## Finding the strain along [001] under uniaxial stress at which Mn2ZnO4 (I4_1/amd) reaches a target transverse strain

At which strain along [001] under uniaxial stress does the transverse strain of Mn2ZnO4 (I4_1/amd) reach 0.3 %, within 0.1 %? Runs with PBEsol in VASP answer this. The available settings are -2.4, -1.2, +1.2 and +2.4 %. No other setting can be run.

The first run, at +1.2 %, gives -0.3 %. It is known that a crystal that is stretched in one direction usually shrinks across it. Because the current value is too low, the next run used -2.4 % and obtained 0.7 %. Drawing a straight line through the last two results puts the target near -1.0 %. The run at -1.2 %, the nearest setting, gives 0.3 %. This is within the tolerance. The search is complete after three runs.